# Selecting one of the crystals of two elements by linear thermal expansion coefficient at 300 K

The aim was to find, among 10 crystals of two elements, one whose linear thermal expansion coefficient at 300 K is 2.8 ×10⁻⁶/K to within 0.4 ×10⁻⁶/K. I used PBEsol in Quantum ESPRESSO 7.5 and calculated one candidate at a time.

I start from the Debye temperatures obtained in earlier calculations, which the table below gives for each candidate.

\begin{tabular}{lr}
\hline
candidate & elastic Debye temperature (K) \\
\hline
AlH3 (R-3c) & 893.90 \\
SiC (zinc blende) & 1146.71 \\
VMo (CsCl type) & 414.00 \\
BaNa2 (P6\_3/mmc) & 150.01 \\
Al2Se3 (R-3c) & 358.95 \\
PdGe2 (fluorite) & 133.75 \\
Si7Ge (P-43m) & 565.81 \\
Hf2Au (I4/mmm) & 246.57 \\
Ga2Pd (antifluorite) & 202.14 \\
TaSi2 (I4/mmm) & 544.98 \\
\hline
\end{tabular}

I relied on a trend seen in earlier results for crystals of two elements: where the Debye temperature is higher, the linear thermal expansion coefficient at 300 K mostly falls.

The first candidate is TaSi2, and its linear thermal expansion coefficient at 300 K comes out as 7.1 ×10⁻⁶/K. Too high, so I looked for a higher Debye temperature and took Si7Ge (565.81 K). The result is 2.8 ×10⁻⁶/K. I therefore take this crystal as the answer to the search, after two runs in total.